**Picking a crystal from crystals that contain scandium by its effective electron mass**

Goal: find which of 14 crystals that contain scandium comes to an effective electron mass of 0.614 mₑ, within 0.030 mₑ. I ran PW91 in SIESTA 5.4.2, one candidate after another.

Earlier calculations already give the band gap for all candidates. Here they are:

| candidate | structure | band gap (eV) |
|---|---|---|
| ScIn3O6 | Cm | 1.4 |
| ScInN2 | P4/mmm | 0.3 |
| ScInSi2O7 | C2 | 3.4 |
| ScAlGa2O6 | R3 | 3.3 |
| ScAlIn2O6 | Cm | 2.0 |
| LuSc2BiO6 | R32 | 1.7 |
| KScHfSnO6 | Pm | 2.4 |
| Sc2AlGaO6 | R3 | 4.4 |
| ScH2F | P4/mmm | 2.2 |
| LiScHf2O6 | Pmm2 | 3.4 |
| ScZnTlO4 | R3m | 0.9 |
| ScAlBi2O6 | R3 | 2.7 |
| Sc3In2N5 | I4/mmm | 0.4 |
| ScZnAlO4 | R3m | 3.3 |

For crystals that contain scandium, earlier results point to a pattern: a larger band gap usually comes with a larger effective electron mass. That is what I went by here.

I began with Sc3In2N5 and got 0.273 mₑ. Too low. I moved to ScAlIn2O6, whose band gap is larger at 2.0 eV, and got 0.290 mₑ. Below the target, so I went to a larger band gap. ScInSi2O7 (3.4 eV) gives 0.540 mₑ. Since the result is below the target, I picked Sc2AlGaO6, with a larger band gap of 4.4 eV. Its result is 0.613 mₑ. That matches the target of 0.614 mₑ within the tolerance, so this crystal is the one, found after four runs.